In this example, runs with PBEsol in VASP 6.6.1 are made at different settings of biaxial strain in the (001) plane until the in-plane stress of RuSi (CsCl type) lies within 1.00 GPa of −10.69 GPa. Runs can be carried out at -1.6, -0.8, +0.8 and +1.6 %, and at no other setting.

We begin at +0.8 %, which yields 4.66 GPa. So far the value is too high. It is known that more stretching needs more tensile stress. The search therefore moves to −0.8 %, with the result −4.94 GPa. A straight line through the last two points puts the target near −1.76 %. We run at −1.6 %, the nearest available setting, and obtain −10.19 GPa. This meets the target of −10.69 GPa within the tolerance. The search is complete.

The table below lists all runs described above, in the order in which they were made.

| strain (%) | in-plane stress (GPa) |
|---|---|
| 0.8 | 4.66 |
| −0.8 | −4.94 |
| −1.6 | −10.19 |